Target: a lattice parameter a of 6.250 Å for SrMg2 (P6_3/mmc), give or take 0.010 Å. The setting to find is the share of Sr replaced by Ca. Calculations are done with PBEsol in VASP 6.6.1. The available settings are 0, 25, 50, 75 and 100 %. There are no runs at any other setting.

We start at 50 %. That gives 6.309 Å.

That is too high, and one run does not tell us which way to go. So a second run at 75 %: it gives 6.250 Å. Inside the tolerance. The search finishes after two runs.